## Screening of crystals that contain germanium for a chosen electronic permittivity

Which of 10 crystals that contain germanium reaches an electronic permittivity of 6.913? A deviation of up to 0.200 is accepted. The candidates are calculated one after the other, using r2SCAN+D3(BJ) in the unnamed plane-wave code.

The following table gives the band gap of the candidates. These values come from earlier calculations.

\begin{tabular}{lr}
\hline
candidate & band gap (eV) \\
\hline
GeO2 (P3\_121) & 4.24 \\
La2MgGeO6 (R-3) & 4.89 \\
TiGeO4 (P6\_3mc) & 4.87 \\
GeSe2 (I-42d) & 1.85 \\
Zr2SiGeO8 (I-4m2) & 5.28 \\
GeO2 (P6\_222) & 4.08 \\
GeSiC2 (P-6m2) & 1.80 \\
Th2SiGeO8 (I-4m2) & 5.15 \\
Hf2GeN4 (I-42d) & 2.09 \\
GeO2 (Pbcn) & 2.91 \\
\hline
\end{tabular}

Earlier results for crystals that contain germanium show a trend. Those with a larger band gap mostly have a lower electronic permittivity. This guides the choice of candidates.

La2MgGeO6 is calculated first. It gives 4.386. Too low. The next pick is GeO2 (Pbcn), whose band gap is smaller, at 2.91 eV. It gives 4.077. The result for GeO2 (Pbcn) moved away from the target. This goes against the rule of thumb. The band gap is not all that counts. Since the value is too low, GeSiC2 follows. Its band gap of 1.80 eV is smaller. The calculation gives 7.687. By a straight line through the last two points, the target needs a band gap of about 2.04 eV. Of the remaining crystals, Hf2GeN4 is closest with 2.09 eV. It yields 6.891. The tolerance is met. This crystal is the result of the search.